Using PBEsol in GPAW, we look for the strain along [100] under uniaxial stress that brings the uniaxial stress of ZrHf3O8 (Amm2) to −2.0 GPa, within 0.4 GPa. The answer has to come from a fixed set of settings, because runs are possible only at -1.6, -0.8, +0.8 and +1.6 %.

At +0.8 %, our first run yields 1.9 GPa. The last value is too high, and more stretching needs more tensile stress. So we step to −1.6 %, where the calculation returns −4.0 GPa. A straight line through the last two runs reaches the target at about −0.79 %. The nearest available setting is −0.8 %, which gives −2.0 GPa. The result matches −2.0 GPa within the tolerance, which ends the search.